For Cu6SbAsSe8 (Amm2), we looked for the biaxial strain in the (001) plane at which the mean nearest-neighbour distance was 2.3940 Å, give or take 0.0006 Å. We ran PBEsol in VASP 6.6.1 at one setting after another. We restricted ourselves to -0.75, 0, +0.75 and +1.5 %, because no calculations could be carried out at any other setting.

We began with a run at 0 %, which gave 2.3905 Å. At this point the value was too low. We knew that stretching a crystal usually moves its atoms apart, so we chose +0.75 % as the next setting, on the side that this pointed to. It gave 2.3943 Å. This met the target of 2.3940 Å within the tolerance, so we stopped. For reference, interpolation between the runs suggested that exactly 2.3940 Å lay at about +0.691 %.